**Maximum zone-centre phonon frequency without LO shift of crystals that contain calcium: search for a target value**

Among 11 crystals that contain calcium, one with a maximum zone-centre phonon frequency without LO shift of 593.94 cm⁻¹, to within 10.00 cm⁻¹, is sought. Each candidate is calculated in turn with PET-OMAD-S in UPET. The candidates and their known mean atomic masses are:

| candidate | structure | mean atomic mass (u) |
|---|---|---|
| CaLi3GaTe4 | P-43m | 71 |
| Ca6InAu | C2/m | 69 |
| CaTl | CsCl type | 122 |
| CaZrO3 | cubic perovskite | 36 |
| CaMgTe2 | P3m1 | 80 |
| CaAuAs | half-Heusler | 104 |
| Ca2AgPd2 | Immm | 80 |
| Ca2CdPd2 | Immm | 81 |
| CaPbTe2 | P4/mmm | 126 |
| CaCu2SiTe4 | I-42m | 88 |
| CaPd2P2 | I4/mmm | 63 |

For crystals that contain calcium, earlier results link the mean atomic mass to the maximum zone-centre phonon frequency without LO shift: where the mean atomic mass is higher, the maximum zone-centre phonon frequency without LO shift is mostly lower. The choice of candidates follows this. First, CaTl is calculated: 131.67 cm⁻¹. The result falls short of the target. CaZrO3, whose mean atomic mass is lower at 36 u, follows and gives 598.30 cm⁻¹. The search ends with this crystal, which meets the target of 593.94 cm⁻¹ after two runs.